This exercise finds the pressure giving TaRuS4 (P2_1/c) a volume per atom of 15.53 Å³, within 0.07 Å³. All runs are PBE calculations in Quantum ESPRESSO. The calculations can be set up for the following settings and no others: 0, 5, 10 and 15 GPa.

We start at 5 GPa and obtain 16.39 Å³. It is known that pressure lowers the volume per atom. The value so far is too high, so the next run uses 10 GPa, with a result of 15.90 Å³.

A straight line through the last two points hits the target at about 13.8 GPa. At 15 GPa, the closest available, we obtain 15.48 Å³. This meets the target of 15.53 Å³ within the tolerance, and the search stops.